**Searching crystals that contain selenium for a target band gap**

We want a crystal among 12 crystals that contain selenium whose band gap is 0.9 eV to within 0.1 eV. Each candidate is calculated separately with r2SCAN+D3(BJ) in GPAW. The crystal structures had been relaxed with PBE+D3(BJ) before these calculations. The mean atomic mass of each candidate is known in advance and given below.

| candidate | structure | mean atomic mass (u) |
|---|---|---|
| Sn4SeS7 | P3m1 | 64.9 |
| AlGa4In3Se8 | P3m1 | 80.1 |
| Ga4SeS3 | P3m1 | 56.8 |
| As2Te2Se | C2/m | 96.8 |
| CaSe2 | I4/mmm | 66.0 |
| Al8Se5S3 | P3m1 | 44.2 |
| ZnSnSe2 | R3m | 85.5 |
| Ga8Se7S | P3m1 | 71.4 |
| Ga4TeSe3 | P3m1 | 80.4 |
| BiSbTeSe2 | R3m | 123.3 |
| Ge2Se3S | Cm | 69.0 |
| BaSe2 | I4/mmm | 98.4 |

Among crystals that contain selenium, a higher mean atomic mass has mostly gone with a smaller band gap in earlier results, and the search uses this.

1. The first candidate is ZnSnSe2, with a band gap of 0.7 eV.
2. The value is too low. Moving to a lower mean atomic mass, we take AlGa4In3Se8, whose mean atomic mass is 80.1 u, and obtain 1.1 eV.
3. By a linear estimate, the target corresponds to a mean atomic mass of about 82.8 u. The next candidate is Ga4TeSe3, nearest at 80.4 u, which gives 0.9 eV.

This is the crystal the search was looking for. It took three runs.